KNiF3 (cubic perovskite): finding the biaxial strain in the (001) plane that gives a chosen maximum zone-centre vibration frequency

The task is to find the biaxial strain in the (001) plane that gives KNiF3 (cubic perovskite) a maximum zone-centre vibration frequency of 593.2 cm⁻¹, to within 4.0 cm⁻¹. The maximum zone-centre vibration frequency is calculated with r2SCAN in the unnamed code. Only the settings -3, -1.5, 0, +1.5 and +3 % can be computed.

We begin at 0 %. The result is 534.8 cm⁻¹. The result lies below the target. A single run cannot reveal the trend, so the next run is at -3 %. The value there is 591.3 cm⁻¹. With this result the target is met within the tolerance. In total the search took two runs.